Which biaxial strain in the (110) plane gives Si (diamond) a volume per atom of 20.275 Å³, to within 0.030 Å³? Calculations with PBEsol in Quantum ESPRESSO are used to find out. Consider only 0, +0.75, +1.5 and +2.25 %, since runs at any other setting are not possible here.

The run at +2.25 % returns 20.724 Å³. The value so far is too high. Since stretching a crystal usually gives it more volume, the next setting is +1.5 %. It gives 20.489 Å³. Drawing a straight line through the last two results puts the target near +0.82 %. The closest setting available is +0.75 %. It gives 20.260 Å³. The tolerance is satisfied, and the search is complete.